This search looks for the biaxial strain in the (001) plane at which CdFe2O4 (I4_1/amd) has an in-plane stress of -2.3 GPa, within 0.2 GPa. Each run uses PBEsol in VASP 6.6.1. Runs are available only at -2, -1, +1 and +2 %.

The first run, at -1 %, gives -1.1 GPa. So far the result is too high. Because more stretching needs more tensile stress, the search moved to -2 %. That run gave -2.2 GPa. This value lies close enough to the target of -2.3 GPa. The search is complete.